# Targeting a given band gap within crystals that contain antimony

The search covers 10 crystals that contain antimony, with the aim of finding a band gap of 0.689 eV (tolerance 0.050 eV). Candidates were calculated one after another with HSE06 in PySCF. All crystal structures were relaxed beforehand with PBE.

The mean atomic mass of each candidate, known beforehand, is listed below.

| candidate | structure | mean atomic mass (u) |
|---|---|---|
| Pb2SbCl | P3m1 | 143 |
| RuSbAs | Pmn2_1 | 99 |
| In3SbAs2 | P3m1 | 103 |
| Al2SbAs | P3m1 | 63 |
| Al4SbAs2P | Amm2 | 51 |
| Al2GaSb2As | P3m1 | 74 |
| InSb | wurtzite | 118 |
| AlGaBiSb | P3m1 | 107 |
| Al2SbP | R3m | 52 |
| B2SbP | P-4m2 | 44 |

Earlier results for crystals that contain antimony show that those with a higher mean atomic mass mostly have a smaller band gap. This trend guided the choice of candidates.

First, In3SbAs2 was calculated. The result is 0.000 eV.

This is below the target, so a crystal with a lower mean atomic mass was chosen next: Al2SbP, whose mean atomic mass is 52 u. It gives 0.950 eV.

From a straight line through the previous two results, the target corresponds to a mean atomic mass of about 66 u. Al2SbAs, at 63 u, is nearest among those left. Its result is 0.816 eV.

Linear estimate: a mean atomic mass of about 73 u. Nearest remaining candidate: Al2GaSb2As, with 74 u. Result: 0.649 eV.

This crystal meets the criterion, and the search stops here.